### The pressure at which ZrSnPb2O6 (P4/mmm) reaches the band gap I was after

My question here is simple: what pressure brings the band gap of ZrSnPb2O6 (P4/mmm) to 2.960 eV, give or take 0.005 eV? To find out, I ran r2SCAN calculations in GPAW 26.7.0. Only the following settings could be computed: 0, 4, 8 and 16 GPa.

The first calculation, at 0 GPa, comes out at 2.865 eV. Because I had started at an extreme setting and fallen short, there was only one direction left to go. I moved to 8 GPa and obtained 2.946 eV.

I moved the right way but fell short, so next came 16 GPa, which gives 2.961 eV. This is within the tolerance, so the search is over.